**The strain along [001] under uniaxial stress at which BaCdAsF (P4/nmm) reaches a given band gap**

The question here is what strain along [001] under uniaxial stress brings the band gap of BaCdAsF (P4/nmm) to 1.45 eV, within 0.01 eV. Runs with r2SCAN in GPAW 26.7.0 are used to find it. The data set contains runs for 0, +1, +2 and +3 %, and for no other settings.

Starting at 0 %, the calculation gives 1.32 eV. The search started at one end of the available settings. That first value is too low, so the remaining candidates all lie on one side, and +1 % comes next. Its result is 1.37 eV. A straight line through the last two runs reaches the target at about +2.6 %. The nearest available setting is +3 %, which gives 1.45 eV. That lies close enough to the target of 1.45 eV, so no further runs are needed.